### A search among films with (11-20) faces for a chosen ionisation energy

I sought, among 12 films with (11-20) faces, a crystal with an ionisation energy of 8.0 eV within 0.2 eV. The ionisation energy was computed with PBE0@PBE in GPAW, one candidate at a time. The atomic positions and cell shapes are those obtained by an earlier relaxation with r2SCAN.

I begin with the band gap of the candidates, known from earlier calculations and given in the table below.

| candidate | crystal structure | film | band gap (eV) |
|---|---|---|---|
| KBiS2(11-20) | R-3m | 12.3 Å | 3.241 |
| Mg3Se2S(11-20) | P3m1 | 4.1 Å | 4.497 |
| MgZnSe2(11-20) | P3m1 | 8.3 Å | 4.086 |
| CaGaGeH(11-20) | P3m1 | 10.4 Å | 1.528 |
| Al2SbP(11-20) | R3m | 8.3 Å | 2.205 |
| GaInP2(11-20) | R3m | 6.0 Å | 1.861 |
| KInS2(11-20) | R-3m | 7.9 Å | 4.111 |
| Zn2CdSe3(11-20) | P3m1 | 8.2 Å | 3.278 |
| NaNbO3(11-20) | R3c | 8.2 Å | 5.493 |
| Cs2PtC2(11-20) | P-3m1 | 11.5 Å | 2.266 |
| Ba2TlPCl2(11-20) | P-6m2 | 6.7 Å | 1.496 |
| CdTe(11-20) | wurtzite | 11.5 Å | 2.806 |

My choice is guided by earlier results for films with (11-20) faces, in which those with a larger band gap mostly also show a higher ionisation energy. The first candidate is CdTe(11-20), with an ionisation energy of 6.2 eV. As the value is too low, I went on to Mg3Se2S(11-20), whose band gap of 4.497 eV is larger. The calculation gives 7.1 eV. This is too low, so I turned to a crystal with a larger band gap: NaNbO3(11-20), whose band gap is 5.493 eV. It gives 8.7 eV. In all, I made three runs in this search. On the evidence of those runs and of the rule by which candidates were chosen, the crystal I was seeking should have a band gap between 4.497 eV and 5.493 eV, but no candidate left untried lies in that interval. The closest value among my results was 8.7 eV, obtained for NaNbO3(11-20).